### Searching point defects in crystals that contain oxygen for a target change in volume per atom

Using r2SCAN+rVV10 in the unnamed plane-wave code, we go through 15 point defects in crystals that contain oxygen one by one, looking for a change in volume per atom of 3.899 % within 0.200 %.

The table below lists the distance to the site's neighbours for each candidate, taken from earlier calculations.

```
candidate	crystal structure	defect	mean distance to neighbours (Å)
GeSn3O8	C2/m	Sb-doped, cell of 48 atoms	2.0074
ZnGeO3	R-3	Si-doped, cell of 40 atoms	1.8032
Sr2RuO4	I4/mmm	N-doped, cell of 35 atoms	1.8048
SrBi2O4	C2/m	12.5% S	2.4989
SrSc2O4	Cmcm	Pb-doped, cell of 42 atoms	2.3240
MnNiHO3	Cmc2_1	Au-doped, cell of 24 atoms	2.1500
Ba2In2O5	Ima2	P-doped, cell of 36 atoms	2.4528
Ti3PbO8	Cmmm	In-doped, cell of 48 atoms	2.1362
ZrSiO4	I4_1/amd	Sb-doped, cell of 36 atoms	1.9153
HgO	P3_221	Co-doped, cell of 24 atoms	1.9038
CaTiGeO5	C2/c	Bi-doped, cell of 32 atoms	2.0887
Ti3Pb2O8	C2/m	Ga-doped, cell of 26 atoms	1.8434
ScVO4	I4_1/a	Mn-doped, cell of 24 atoms	1.6999
AlAgO2	P6_3/mmc	Pb-doped, cell of 32 atoms	2.2929
TiO2	rutile	6.25% La	2.3102
```

For point defects in crystals that contain oxygen, earlier calculations suggest that the distance to the site's neighbours and the change in volume per atom tend to rise together: a larger distance to the site's neighbours mostly means a larger change in volume per atom. That guides which candidate to try. The search begins with Ga-doped Ti3Pb2O8. Its change in volume per atom is -0.531 %. Too low a value calls for a larger distance to the site's neighbours. The candidate Au-doped MnNiHO3, with 2.1500 Å, is calculated next and gives 2.759 %. A straight line through the last two results puts the target at a distance to the site's neighbours of about 2.2562 Å. Of the candidates left, Pb-doped AlAgO2 comes nearest (2.2929 Å), and it gives 1.903 %. This time the rule of thumb did not hold: Pb-doped AlAgO2 took us further from the target. So the distance to the site's neighbours is not all that matters here. The search goes on. We need a higher value, so we choose SrBi2O4 with 12.5% S with its larger distance to the site's neighbours of 2.4989 Å. It gives 12.815 %. A linear estimate based on the last two results gives a distance to the site's neighbours of roughly 2.3306 Å. Among those left, Pb-doped SrSc2O4 is closest at 2.3240 Å. Its result is 2.188 %. Below the target. P-doped Ba2In2O5 has a larger distance to the site's neighbours, 2.4528 Å, and gives 3.728 %. With that, the crystal we were after is found, after six runs.